# Finding the biaxial strain in the (0001) plane that gives BP (P6_3/mmc) a chosen band gap

The question here is which biaxial strain in the (0001) plane sets the band gap of BP (P6_3/mmc) to 1.162 eV, within 0.010 eV, and we answer it with HSE06 calculations in VASP. The crystal structures come from an earlier relaxation with r2SCAN+rVV10. Calculations are possible at -1.5, -0.75, 0, +0.75 and +1.5 % and at no intermediate or further settings.

We start at 0 % and obtain 1.199 eV. The value is too high. With only one run we cannot tell the direction, so we try +1.5 % as well and obtain 1.237 eV.

The last two runs, joined by a straight line, point to about -1.46 %. At -1.5 %, the nearest available setting, the result is 1.107 eV. Since the results at -1.5 % and 0 % bracket the target, the next run is at -0.75 %, between the two. It gives 1.137 eV. The search ends without a match. Between -0.75 % and 0 % the results pass 1.162 eV, but neither is close enough. The best of them is -0.75 %, which gives 1.137 eV. Interpolating linearly between the two results gives roughly -0.45 % for the target.